Which of the films with (11-20) faces has the wanted electron affinity

Among 13 films with (11-20) faces, we look for one with an electron affinity of 2.1 eV, to within 0.1 eV. Each candidate is calculated in turn with HSE06, using VASP. Before these calculations, the structures had been relaxed with a different method, r2SCAN. The table below gives the band gap of the candidates, as found in earlier calculations.

| candidate | crystal structure | film | band gap (eV) |
|---|---|---|---|
| Al3Ga2Sb5(11-20) | R3m | 6.5 Å | 0.60 |
| MgScGaO4(11-20) | R3m | 4.9 Å | 4.46 |
| Al2PN(11-20) | R3m | 5.2 Å | 1.70 |
| In3P2N(11-20) | P3m1 | 5.9 Å | 1.35 |
| Sn3TeSeS(11-20) | P3m1 | 6.4 Å | 0.79 |
| ScAl3N4(11-20) | P3m1 | 4.8 Å | 2.96 |
| HgCdTe2(11-20) | P3m1 | 9.2 Å | 1.82 |
| BaSrO2(11-20) | P-6m2 | 3.6 Å | 1.64 |
| LaSeF(11-20) | P6_3/mmc | 4.2 Å | 2.75 |
| Zn2TeSe(11-20) | R3m | 8.3 Å | 2.68 |
| Mg2Cd3Te5(11-20) | R3m | 4.6 Å | 3.06 |
| ZnGeN2(11-20) | R3m | 6.4 Å | 1.82 |
| CaCd2P2(11-20) | P-3m1 | 8.5 Å | 1.38 |

We are guided by earlier results for films with (11-20) faces, in which those with a larger band gap mostly show a smaller electron affinity.

1. For ZnGeN2(11-20), the first candidate, the electron affinity is 4.5 eV.
2. The result exceeds the target. Next comes MgScGaO4(11-20), with a larger band gap of 4.46 eV, and it gives 2.1 eV.

With this crystal the target of 2.1 eV is met, and the search ends after two runs.